### Locating a desired band gap among crystals that contain magnesium

Calculations with PBEsol in GPAW, performed for one candidate at a time, were used to find which of 16 crystals that contain magnesium has a band gap of 1.802 eV, within 0.200 eV. Earlier calculations provide the formation energy for every candidate, as given below.

| candidate | formation energy (eV/atom) |
|---|---|
| Mg4Zn2CoNiF16 (P-1) | −2.73 |
| Mg2SiH2O5 (Imm2) | −2.27 |
| Mg3Cd (Cu3Au type) | −0.07 |
| Mg2WMoH4O10 (P1) | −1.96 |
| MgZn2CuO4 (P3m1) | −1.47 |
| Na2MgCl4 (Pbam) | −1.89 |
| Mg3ZnS4 (Cm) | −1.27 |
| MgIn2SnAs4 (P1) | −0.23 |
| MgZr3 (Pm-3n) | 0.09 |
| Mg2ZnSnO4 (P4/mmm) | −1.71 |
| BaMgS2 (R-3m) | −1.69 |
| MgZrN2 (Ima2) | −0.95 |
| Mg4Si2GeSnN8 (P1) | −0.89 |
| MgAl4CdO8 (F-43m) | −2.74 |
| Mg2Hg2TeSe3 (Pm) | −0.66 |
| CaMgInAgSe4 (I-4) | −0.90 |

For crystals that contain magnesium, earlier results indicate that the band gap is mostly smaller where the formation energy is higher. This served as a guide in the search.

We began with Mg3Cd, whose band gap comes out as 0.000 eV. Being too low, the value calls for a lower formation energy. For MgZrN2, with −0.95 eV/atom, the result is 0.351 eV. With the value below the target, we turned to BaMgS2, whose formation energy is lower at −1.69 eV/atom, giving 1.755 eV. Since its value matches the target of 1.802 eV within the tolerance, this crystal is the one that was looked for.